Among 13 sheets that contain bromine, I looked for one with an electron affinity of 4.721 eV, within 0.080 eV, calculating the electron affinity with HSE06@PBE in GPAW 26.7.0 for one candidate at a time. All structures had first been relaxed with rev-vdW-DF2, and the calculations were made on those. As a starting point, here are the band gaps of the candidates from earlier calculations.

```
candidate                            form  band gap (eV)
Ge2BrN                           2 layers          1.350
Ge2PBr                           2 layers          1.626
InBr                         single layer          3.204
PbBrF                        single layer          3.968
PbBr2       parallel, Br over a deeper Br          3.446
SnPbBr4                      single layer          3.060
WMoBr4O4                     single layer          2.196
GaSBr                            2 layers          2.245
Sn2AsBr                      single layer          0.903
MoBr2O2                      single layer          2.327
WBr2O2                       single layer          1.870
Al2InTlBr8                       2 layers          3.009
CdPbBr4                      single layer          3.815
```

For sheets that contain bromine, earlier results indicate that the electron affinity is mostly smaller where the band gap is larger. The choice of candidates followed this. The search began with SnPbBr4, which gave 3.969 eV. The result being too low, the next candidate was GaSBr, which has a smaller band gap (2.245 eV). It gave 4.744 eV. This is the crystal sought. The search took two runs in total.